### Which of the films with (100) faces that contain arsenic has the wanted electron affinity

Which of these 9 films with (100) faces that contain arsenic reaches an electron affinity of 3.899 eV within 0.030 eV? Running them in turn with PBE in CP2K. Structures were relaxed beforehand with a different method, PBEsol.

Earlier calculations give the band gap of each candidate. They are listed below.

| candidate | crystal structure | film | band gap (eV) |
|---|---|---|---|
| Al2GaAs2P(100) | Imm2 | 5.9 Å | 0.3 |
| GaIn2As3(100) | Imm2 | 4.2 Å | 1.5 |
| In3As2N(100) | Imm2 | 8.1 Å | 0.8 |
| Al2Ga3Sb4As(100) | Imm2 | 8.6 Å | 0.5 |
| In5SbAs2P2(100) | I-4m2 | 4.3 Å | 1.1 |
| Ga3In2As5(100) | C2 | 9.2 Å | 0.7 |
| Al4GaAs5(100) | I-4 | 9.0 Å | 0.6 |
| BaZnAsF(100) | P4/nmm | 8.4 Å | 1.1 |
| Ga3SbAs2(100) | I-4m2 | 4.1 Å | 1.0 |

Among films with (100) faces that contain arsenic, earlier results link a larger band gap to a smaller electron affinity in most cases. The choice follows this.

Run 1 is In3As2N(100). Its electron affinity comes out at 4.246 eV.

Over target, so larger band gap next. Candidate Ga3SbAs2(100), band gap 1.0 eV. Result: 3.877 eV.

This crystal is the one we wanted. Search done after two runs.